Among 8 crystals of space group P3m1, a crystal with an effective hole mass of 0.583 mₑ (tolerance 0.009 mₑ) is sought. Each candidate is calculated separately with LDA in ABINIT. The crystal structures were relaxed beforehand with PBEsol. Values of band gap for all candidates are available from earlier calculations and are given in the table.

| candidate | band gap (eV) |
|---|---|
| ZrSi5C6 | 0.687 |
| Al4SbAs3 | 0.474 |
| Al3AsP2 | 1.243 |
| ScAl2InN4 | 1.620 |
| YAl2InN4 | 1.378 |
| MgZnSeS | 1.512 |
| MgZnSe2 | 1.454 |
| HfSi5C6 | 1.081 |

The choice is guided by earlier results for crystals of space group P3m1: in these, the effective hole mass is mostly larger where the band gap is larger.

The first candidate is ZrSi5C6. Its effective hole mass is 0.274 mₑ.

Below target. Selecting a larger band gap: ScAl2InN4, band gap 1.620 eV, result 0.587 mₑ.

The value lies within the tolerance around the target of 0.583 mₑ, so this crystal is the one sought.